### Searching crystals that contain indium for a target maximum atomic spin moment

Which of 12 crystals that contain indium has a maximum atomic spin moment of 2.84 μB, within 0.20 μB? The maximum atomic spin moment is calculated for one candidate at a time. The calculations use PBE in CP2K. A separate method was used for the structures. They were relaxed with PBEsol first. For each candidate, the density of states near the Fermi level has already been calculated. The values are collected below.

```json
[
  {"candidate": "La2InRuO6", "structure": "I4/m", "DOS within 0.2 eV of the Fermi level (states/eV per atom)": 0.547},
  {"candidate": "CrIn2FeCu4", "structure": "R-3m", "DOS within 0.2 eV of the Fermi level (states/eV per atom)": 1.800},
  {"candidate": "InFeMo", "structure": "I4mm", "DOS within 0.2 eV of the Fermi level (states/eV per atom)": 0.725},
  {"candidate": "MnInNiAu", "structure": "F-43m", "DOS within 0.2 eV of the Fermi level (states/eV per atom)": 0.540},
  {"candidate": "In2FeCu4W", "structure": "R-3m", "DOS within 0.2 eV of the Fermi level (states/eV per atom)": 1.365},
  {"candidate": "CrInFeCu", "structure": "P4mm", "DOS within 0.2 eV of the Fermi level (states/eV per atom)": 1.738},
  {"candidate": "InFeCuMo", "structure": "P4mm", "DOS within 0.2 eV of the Fermi level (states/eV per atom)": 0.693},
  {"candidate": "ScMn2InO6", "structure": "P-3m1", "DOS within 0.2 eV of the Fermi level (states/eV per atom)": 0.149},
  {"candidate": "In2CoNi", "structure": "P4/mmm", "DOS within 0.2 eV of the Fermi level (states/eV per atom)": 0.457},
  {"candidate": "CrInCoCu", "structure": "P4mm", "DOS within 0.2 eV of the Fermi level (states/eV per atom)": 1.443},
  {"candidate": "MnInNiPt", "structure": "F-43m", "DOS within 0.2 eV of the Fermi level (states/eV per atom)": 0.590},
  {"candidate": "InRePb2O6", "structure": "Fm-3m", "DOS within 0.2 eV of the Fermi level (states/eV per atom)": 0.326}
]
```

Earlier results cover crystals that contain indium. In them, the maximum atomic spin moment is mostly smaller where the density of states near the Fermi level is higher. This helps decide which candidate to try.

The first calculation is for ScMn2InO6. It gives a maximum atomic spin moment of 3.81 μB.

The value is too high. The next crystal, In2CoNi, has a higher density of states near the Fermi level: 0.457 states/eV per atom. It gives 0.77 μB.

Draw a straight line through the last two results. It reaches the target near a density of states near the Fermi level of 0.247 states/eV per atom. The closest remaining candidate is InRePb2O6, with 0.326 states/eV per atom. Its result is 1.56 μB.

In all, three runs were made. None of them gave the wanted crystal. By the rule that guided the search, its density of states near the Fermi level should be between 0.149 states/eV per atom and 0.326 states/eV per atom. No untried candidate has a density of states near the Fermi level in that range. The closest value, 3.81 μB, was found for ScMn2InO6.